Candidates are 10 films with (010) faces. Want electron affinity at 1.34 eV, within 0.10 eV. PBEsol in GPAW 26.7.0 with local orbitals, one at a time. Structures were relaxed beforehand with a different method, r2SCAN.

Each candidate already has a calculated band gap. The values are below.

```json
[
  {"candidate": "PbTe(010)", "crystal structure": "NiAs type", "film": "15.5 Å", "band gap (eV)": 0.40},
  {"candidate": "ZnCd2Te2Se(010)", "crystal structure": "Imm2", "film": "4.4 Å", "band gap (eV)": 1.65},
  {"candidate": "Zn5Te4Se(010)", "crystal structure": "Cm", "film": "6.4 Å", "band gap (eV)": 1.71},
  {"candidate": "Ge2BiSbTe5(010)", "crystal structure": "Cm", "film": "12.1 Å", "band gap (eV)": 0.65},
  {"candidate": "In4AsP3(010)", "crystal structure": "Cm", "film": "10.5 Å", "band gap (eV)": 1.16},
  {"candidate": "HfTiS4(010)", "crystal structure": "Cmmm", "film": "8.4 Å", "band gap (eV)": 0.27},
  {"candidate": "CaH2(010)", "crystal structure": "Pnma", "film": "8.9 Å", "band gap (eV)": 3.12},
  {"candidate": "ScOF(010)", "crystal structure": "P2_1/c", "film": "5.1 Å", "band gap (eV)": 2.78},
  {"candidate": "Cd3SeS2(010)", "crystal structure": "Imm2", "film": "12.6 Å", "band gap (eV)": 1.23},
  {"candidate": "Ge6TeSe5(010)", "crystal structure": "Cm", "film": "17.8 Å", "band gap (eV)": 0.63}
]
```

We pick using a trend seen before in films with (010) faces. Those with a larger band gap mostly have a smaller electron affinity. The trend is not assumed beyond films with (010) faces. Started with HfTiS4(010). Got 5.93 eV. The value is too high. With a larger band gap of 3.12 eV, CaH2(010) is next and gives 1.33 eV. So this crystal meets the target of 1.34 eV. Search finished after two runs.